## Setting the band gap of GaAs (zinc blende) by varying the thickness of a film with (110) faces

We look for the thickness of a film with (110) faces that brings the band gap of GaAs (zinc blende) to 0.7 eV, allowing a tolerance of 0.1 eV. The calculations use PBE in the unnamed plane-wave code. Since calculations could be done at 4.1, 8.1, 12.2 and 16.3 Å only, the question must be answered among these values.

We begin at 8.1 Å and obtain 1.1 eV. The value is above the target. With only one point we cannot tell the direction, so we try 16.3 Å as well, which gives 0.7 eV. Since this is within the tolerance of the target value, the search is complete after two runs.